Tuning the mean nearest-neighbour distance of CoNi2RuSi8 (P2/m) by biaxial strain in the (001) plane

This search looks for the biaxial strain in the (001) plane that gives CoNi2RuSi8 (P2/m) a mean nearest-neighbour distance of 2.327 Å, with a tolerance of 0.002 Å. All runs use PBE in VASP. Runs are available only at -2.4, -1.2, 0, +1.2 and +2.4 %.

The run at 0 % comes first and gives 2.338 Å. So far the value was too high. The next setting, −2.4 %, lies on the side indicated by the fact that stretching a crystal usually moves its atoms apart. Its result was 2.319 Å. A straight line through the last two runs reaches the target at about −1.4 %. The nearest available setting, −1.2 %, gives 2.328 Å. This is within the tolerance. The search ends after three runs.